## Screening crystals of four elements by formation energy

This search goes through 8 crystals of four elements to find one whose formation energy is -0.4960 eV/atom, within 0.0600 eV/atom. Candidates are run one at a time with LDA in CP2K 2026.2.

The table below lists the mean atomic mass of each candidate, which is already known.

```
candidate,mean atomic mass (u)
Zn2In2Se3S (P4/mmm),78.67
Ti2BrN2Cl (Pmm2),39.85
Cd2HgTe2Se (P3m1),126.60
Y2GaInO6 (P-6m2),45.83
GaAgTeS (I2_12_12_1),84.31
LaYGeI2 (R3m),110.85
YSc3GaN5 (R3m),36.35
Cs2TiAg2Se4 (P4_2/mcm),93.92
```

In earlier results for crystals of four elements, the formation energy has mostly been higher where the mean atomic mass is higher, so the mean atomic mass serves as a guide for picking candidates.

We start with GaAgTeS, which gives -0.3825 eV/atom. The target lies below this result, so the search continues with Zn2In2Se3S, which has a lower mean atomic mass of 78.67 u. It yields -0.4640 eV/atom. This crystal therefore meets the target of -0.4960 eV/atom, and the search is complete after two runs.